**Crystals of space group P6_3/mmc: search for a given maximum atomic spin moment**

We searched 13 crystals of space group P6_3/mmc for one with a maximum atomic spin moment of 2.54 μB (within 0.20 μB). Candidates were calculated one after another with PBE+U in VASP 6.6.1.

Values of volume per atom for all candidates were available from earlier calculations:

```
candidate    volume per atom (Å³)
CaEu2Ga3Si3                  22.8
Ba2EuAl3Ga2                  27.6
Cs2RbMn2F9                   19.1
Mn4GaFeO7                    12.8
BaSrV2O6                     13.1
K3FeCo2F9                    14.9
BaSr3V2O9                    15.9
Sr3VCr2O9                    12.1
Eu3BePd8                     19.1
Gd9W3MoP                     25.7
Gd3Al3SiB2                   18.6
EuGaRh2                      18.5
LuZn4FeO7                    12.5
```

Among crystals of space group P6_3/mmc, a larger volume per atom had mostly gone with a larger maximum atomic spin moment in earlier results, and we chose candidates accordingly.

A first calculation for LuZn4FeO7 gave 4.32 μB. This was too high, so a crystal with a smaller volume per atom came next: Sr3VCr2O9, whose volume per atom is 12.1 Å³. It gave 2.45 μB. It was within the tolerance, so this crystal was the one sought and the search stopped.